Lattice parameter a of Pt2Si (I4/mmm) as a function of pressure

Target: lattice parameter a of Pt2Si (I4/mmm) at 3.961 Å ± 0.002 Å. Variable: pressure. Method PBE, program SIESTA. Runs are available only at 0, 1.5, 3 and 6 GPa.

The first calculation, at 0 GPa, gives 3.978 Å. 3 GPa was chosen next because pressure usually shortens the lattice parameters and the value so far is too high. It gives 3.962 Å. This is within the tolerance around the target of 3.961 Å, so the search ends here after two runs.